Which of 11 crystals that contain boron has an elastic constant C11 of 425.56 GPa, within 10.00 GPa? We calculate the elastic constant C11 for one candidate at a time, using PET-OMAD-S in UPET. The mean nearest-neighbour distance of each candidate has been calculated before. These results are collected below.

| candidate | mean nearest-neighbour distance (Å) |
|---|---|
| Ga3InB2P6 (P-4m2) | 2.21 |
| B2PN (P3m1) | 1.68 |
| Al2GaInBN5 (R3m) | 1.82 |
| GaAg2BSe4 (I-4) | 2.25 |
| B6Bi (R-3m) | 1.81 |
| GaB12C2 (R-3m) | 1.69 |
| YB6 (Pm-3m) | 1.82 |
| Y2Sc2BN5 (I4/mmm) | 1.94 |
| CaSiBN (P4/nmm) | 1.85 |
| GaBO3 (R-3c) | 1.50 |
| ScAlB2N4 (R3m) | 1.68 |

In earlier results for crystals that contain boron, crystals with a larger mean nearest-neighbour distance mostly show a lower elastic constant C11. The choice of candidate follows this trend.

The first candidate is Y2Sc2BN5, which gives 275.19 GPa. We are below the target, so the next crystal should have a smaller mean nearest-neighbour distance. B2PN fits, with 1.68 Å, and gives 378.59 GPa. A linear estimate from the last two results points to a mean nearest-neighbour distance of about 1.56 Å. Among the remaining crystals, GaBO3 is closest at 1.50 Å, and it yields 429.40 GPa. That is close enough to 425.56 GPa, and the search ends with this crystal.